**Adjusting biaxial strain in the (0001) plane to reach a chosen volume per atom in Mo2TeSeS2 (P3m1)**

For Mo2TeSeS2 (P3m1), I searched for the biaxial strain in the (0001) plane that brings the volume per atom to 19.0 Å³ ± 0.1 Å³. All runs used PBE+D3(BJ) in VASP. In this setup, runs are possible only at -2.4, -1.2, 0, +1.2 and +2.4 %.

I started at -2.4 % and obtained 18.7 Å³. At this point the result is too low. I know that stretching a crystal usually gives it more volume, so the next setting to try is 0 %. It gave 19.4 Å³. A straight line through the last two runs reaches the target at about -1.4 %. The nearest available setting is -1.2 %, which gave 19.0 Å³. The result lies within the tolerance of the target, so no further runs are needed.